Setting the volume per atom of RuAs4 (P2_1/c) through the biaxial strain in the (100) plane

We determine the biaxial strain in the (100) plane for which the volume per atom of RuAs4 (P2_1/c) comes to 19.55 Å³, within 0.04 Å³, by a sequence of calculations with PBE in VASP. At settings other than -2, -1, 0, +1 and +2 %, no runs could be done.

Starting at 0 %, one obtains 19.31 Å³.

The current result is too low, and stretching a crystal usually gives it more volume. This fixes the side on which the next setting is chosen. At +1 % the calculation gives 19.53 Å³.

With this value the tolerance is met, and the search is complete.